Which of 14 crystals of space group P4/mmm that contain oxygen has an effective hole mass of 1.449 mₑ, within 0.050 mₑ? Candidates are calculated one at a time, using PBEsol in VASP. Each candidate has a minimum direct gap from earlier calculations. These are listed below.

```json
[
  {"candidate": "Ba3ZnP2O", "minimum direct gap (eV)": 0.4},
  {"candidate": "ZrSn2Pb3O9", "minimum direct gap (eV)": 2.3},
  {"candidate": "SrZrSnPbO6", "minimum direct gap (eV)": 2.3},
  {"candidate": "BaCa2Sn3O9", "minimum direct gap (eV)": 2.2},
  {"candidate": "YBi2ClO4", "minimum direct gap (eV)": 1.5},
  {"candidate": "TaPbNO2", "minimum direct gap (eV)": 0.5},
  {"candidate": "BaHfGa2O6", "minimum direct gap (eV)": 2.5},
  {"candidate": "HfSnO4", "minimum direct gap (eV)": 0.9},
  {"candidate": "TiSn3O6", "minimum direct gap (eV)": 1.2},
  {"candidate": "BaSr2Zr3O9", "minimum direct gap (eV)": 3.5},
  {"candidate": "HfTiSn2O6", "minimum direct gap (eV)": 1.1},
  {"candidate": "La2MgTiO6", "minimum direct gap (eV)": 1.8},
  {"candidate": "Ba2TaGaO6", "minimum direct gap (eV)": 1.6},
  {"candidate": "TaAlPb2O6", "minimum direct gap (eV)": 1.4}
]
```

Earlier results cover crystals of space group P4/mmm that contain oxygen. In these, the effective hole mass is mostly larger where the minimum direct gap is larger. The search uses this as a guide.

1. ZrSn2Pb3O9 is calculated first. It gives 1.645 mₑ.
2. The result exceeds the target. So the search moves to a smaller minimum direct gap, picking La2MgTiO6 (1.8 eV). The result is 0.940 mₑ.
3. A straight line through the last two results puts the target at a minimum direct gap of about 2.2 eV. Of the remaining candidates, BaCa2Sn3O9 comes nearest, at 2.2 eV. It gives 1.429 mₑ.

The result matches 1.449 mₑ. This crystal is the answer.